Our goal is a maximum zone-centre phonon frequency without LO shift of 273.16 cm⁻¹, within 20.00 cm⁻¹, and the candidates are 14 crystals that contain aluminium. Each is calculated separately with PBEsol using VASP 6.6.1.

The table below lists, for each candidate, the mean nearest-neighbour distance obtained in earlier calculations.

```
candidate      structure  mean nearest-neighbour distance (Å)
ScAlCu2O4          P-3m1                                1.878
MgAl2        cubic Laves                                2.853
AlGa2N3             Imm2                                1.909
AlGa3SbP3            R3m                                2.413
InAlSb2             P3m1                                2.721
ZnAl4CdO8          F-43m                                1.940
AlCuS2             I-42d                                2.269
Al2Ga2InP5          Imm2                                2.383
Al3Ga2InN6          P3m1                                1.925
Al2CuAg             P2/m                                2.668
Al2Ga             I4/mmm                                2.834
Al4As3P             P3m1                                2.423
AlIn               Fd-3m                                3.037
Al2Au       antifluorite                                2.599
```

Earlier results for crystals that contain aluminium show that those with a larger mean nearest-neighbour distance mostly have a lower maximum zone-centre phonon frequency without LO shift. This trend guides the choice of which candidate to try next.

We start with AlGa3SbP3, for which the calculation gives 402.62 cm⁻¹. Since the value lies above the target, we turn to a crystal with a larger mean nearest-neighbour distance, namely Al2Au with 2.599 Å, and obtain 265.44 cm⁻¹. This crystal is therefore the one the search was looking for.